Goal: find the strain along [11-20] under uniaxial stress that brings the density of AlGaIn2P4 (R3m) to 4.105 g/cm³ within 0.005 g/cm³, using PET-MAD-S 1.6+D3(BJ) calculations in UPET 0.3.1. For this check, calculations are possible at -2.4, -1.2, 0, +1.2 and +2.4 % only, and I cannot add intermediate settings.

At -1.2 % the result is 4.148 g/cm³.

It is known that stretching a crystal usually lowers its density. The value I have is too high, so I stepped to +1.2 % on the appropriate side and obtained 4.102 g/cm³.

This is close enough to the target of 4.105 g/cm³, and the search ends after two runs.

By interpolation, the setting for exactly 4.105 g/cm³ is close to +1.04 %.